**Finding the biaxial strain in the (0001) plane at which Y2Ni12As7 (P-6) reaches a chosen density**

For Y2Ni12As7 (P-6), the question is what biaxial strain in the (0001) plane gives a density of 8.13 g/cm³, within 0.01 g/cm³. Runs at different settings were calculated in UPET with PET-OMat-S. Calculations can only be carried out at the following settings: -1, 0, +1 and +2 %.

The search starts at +2 %, where the result is 7.90 g/cm³. The current result is too low. From physics it is known that stretching a crystal usually lowers its density. Following this, the next run used 0 % and gave 8.05 g/cm³.

Following a straight line through the last two points, the target should be reached at about -1.1 %. At -1 %, the closest setting available, the result is 8.13 g/cm³. With this value inside the tolerance, the search is finished.